Ga2In2AsN3 (Pm): the strain along [100] under uniaxial stress is sought at which the transverse strain equals 0.208 % within 0.030 %. Runs use PBE in CP2K. Runs are available only at -1.5, -0.75, +0.75 and +1.5 %.

The first run, at +1.5 %, gives -0.330 %. Current result: too low. Because a crystal that is stretched in one direction usually shrinks across it, the search moves to +0.75 %. Result: -0.173 %. By a linear estimate the target lies at about -1.07 %. The next run is at the nearest available setting, -0.75 %: 0.193 %. The target is 0.208 %, and this result is within tolerance. The search ends after three runs.